Among 12 crystals of space group Amm2, one with a minimum direct gap of 2.9 eV is wanted, to within 0.1 eV. The minimum direct gap is obtained for each candidate in turn with PBEsol, using Quantum ESPRESSO 7.5.

The table below gives the volume per atom of each candidate, taken from earlier calculations.

| candidate | volume per atom (Å³) |
|---|---|
| Zr3TiO8 | 10.8 |
| Zr2HfTiSe8 | 25.6 |
| Zr3HfO8 | 11.0 |
| Zr2HfTiO8 | 10.7 |
| CsPbCl3 | 34.3 |
| HfPN3 | 14.3 |
| Sr2ZrTiO6 | 13.1 |
| Zr2HfTiS8 | 23.0 |
| MgZnCd2O4 | 13.9 |
| MgSiAs2O8 | 11.3 |
| SnPbO3 | 13.8 |
| Sr2ScNbO6 | 13.2 |

The choice is guided by earlier results for crystals of space group Amm2: within that group, those with a larger volume per atom mostly show a smaller minimum direct gap.

The search starts with MgZnCd2O4, which gives 0.4 eV. The result is below the target, which points to a crystal with a smaller volume per atom. Zr3TiO8, whose volume per atom is 10.8 Å³, gives 2.9 eV. Being within the tolerance, this crystal satisfies the search, and no further candidates are examined.